This section searches 9 crystals that contain bismuth for one whose formation energy equals -0.4273 eV/atom, allowing a deviation of 0.0500 eV/atom. Each candidate is calculated separately in VASP 6.6.1 with PBEsol. For each candidate, the volume per atom has been determined in previous calculations, as summarised in the table below.

\begin{tabular}{lrr}
\hline
candidate & structure & volume per atom (Å³) \\
\hline
PtBi4 & P4/nbm & 27.619 \\
K2AuBiI6 & Fm-3m & 41.520 \\
CsZnBi & P4/nmm & 34.554 \\
ScMn2BiO6 & R3 & 11.351 \\
Ca2ZrMnBi4 & P-4m2 & 27.151 \\
LiBiO3 & R3c & 11.637 \\
Ni3Sn2BiSb & Pm & 18.372 \\
MgBi2 & Cmcm & 27.366 \\
AlFe2BiO6 & C2/m & 12.130 \\
\hline
\end{tabular}

The choice of candidates draws on earlier results for crystals that contain bismuth, which indicate that a larger volume per atom mostly goes together with a higher formation energy.

1. The first candidate is CsZnBi, with a formation energy of -0.2621 eV/atom.
2. To lower the result, a candidate with a smaller volume per atom is selected, namely PtBi4 (27.619 Å³). It yields -0.1347 eV/atom.
3. The result for PtBi4 moved away from the target, contrary to the rule of thumb, which shows that the volume per atom is not the only factor. Since the result exceeds the target, the next candidate is chosen with a smaller volume per atom. This is Ca2ZrMnBi4, with a volume per atom of 27.151 Å³, and its calculation yields -0.3945 eV/atom.

As this value is within the tolerance of the target, the search is concluded, and this crystal is the one sought.